Which of 8 crystals of space group Imma has a bulk modulus of 113.26 GPa, within 6.00 GPa? To find out, I calculated the bulk modulus with PBEsol in VASP for one candidate after another.

For reference, this table shows the formation energy of each candidate from earlier calculations.

| candidate | formation energy (eV/atom) |
|---|---|
| ScAlO3 | -3.321 |
| YAlO3 | -3.448 |
| Mg2H3F | -1.030 |
| LaAlO3 | -3.455 |
| MgAl2O4 | -3.047 |
| Sr3SiO | -1.387 |
| SrPbO3 | -1.818 |
| LaGaO3 | -2.812 |

I chose candidates using a trend from earlier results for crystals of space group Imma. Within this group, a higher formation energy is mostly accompanied by a lower bulk modulus.

I calculated ScAlO3 first. The result was 204.73 GPa.

The result was above the target, so the next run was SrPbO3, with its higher formation energy of -1.818 eV/atom. It gave 117.26 GPa.

SrPbO3 gives 117.26 GPa, close enough to 113.26 GPa. In total I needed two runs.